Target product of resistivity and mean free path in crystals of space group I4/mmm that contain silver

Which of 16 crystals of space group I4/mmm that contain silver has a product of resistivity and mean free path of 8.79 ×10⁻¹⁶ Ω m², within 0.30 ×10⁻¹⁶ Ω m²? We calculate the product of resistivity and mean free path for one candidate at a time with PBEsol in the unnamed code. For each candidate, the volume per atom is known from earlier calculations. The table shows these values.

| candidate | volume per atom (Å³) |
|---|---|
| NiAgRu2 | 13.401 |
| Zr3Ag | 20.486 |
| BaAg2As2 | 22.543 |
| Ag3Pd | 16.045 |
| NiAgRh2 | 13.572 |
| Cu2AgPt | 13.553 |
| AgW2 | 15.896 |
| InCuAg2 | 16.414 |
| AgPd3 | 15.026 |
| YAg2B2C | 13.352 |
| Ag3Au | 16.709 |
| CuAg3 | 15.401 |
| InAg3 | 17.728 |
| AgAu3 | 16.890 |
| Cu2Ag | 13.165 |
| Ta2AgRu | 16.000 |

For crystals of space group I4/mmm that contain silver, earlier results link the two properties. Those with a larger volume per atom mostly have a larger product of resistivity and mean free path. The next candidate is chosen on this basis.

The first candidate is Ag3Au. Its product of resistivity and mean free path comes out as 9.23 ×10⁻¹⁶ Ω m².

Too high. We pick a candidate with a smaller volume per atom, InCuAg2 (16.414 Å³). The result is 8.62 ×10⁻¹⁶ Ω m².

This is the crystal the search looked for.